Screening crystals that contain sodium by transverse speed of sound

Calculations with PET-MAD-S 1.6 in UPET are run on one candidate at a time to find which of 11 crystals that contain sodium has a transverse speed of sound of 1.4 km/s, within 0.1 km/s. Earlier calculations give the volume per atom of each candidate, and these values are listed in the following table.

| candidate | structure | volume per atom (Å³) |
|---|---|---|
| NaF | rock salt | 12.147 |
| NaLi2Sc3N3Cl3 | Cm | 14.803 |
| NaPd2 | P6_3/mmc | 17.748 |
| NaMgAs | P4/nmm | 22.732 |
| CsNaGeF6 | F-43m | 16.947 |
| Na3Ag5Se4 | P-43m | 22.830 |
| Na2AuSn | F-43m | 21.098 |
| CsNaF2 | P4/mmm | 22.051 |
| NaLiBrCl | R3m | 21.295 |
| NaCuAs | P6_3/mmc | 20.535 |
| Na4WMoO8 | F-43m | 13.283 |

Among crystals that contain sodium, earlier results indicate that a larger volume per atom mostly goes with a lower transverse speed of sound, so the search was steered by the volume per atom of each candidate.

The first candidate is NaLiBrCl, which gives 2.3 km/s.

The result is too high. A crystal with a larger volume per atom is chosen next, namely NaMgAs, with 22.732 Å³, and the calculation gives 2.9 km/s.

With NaMgAs, the result moved the wrong way despite the rule of thumb, so other factors besides the volume per atom play a part. The search is continued. Since the value lies above the target, the search moves to a larger volume per atom and takes Na3Ag5Se4 (22.830 Å³), which yields 1.4 km/s.

With this the search ended, since this crystal meets the target of 1.4 km/s, after three runs in total.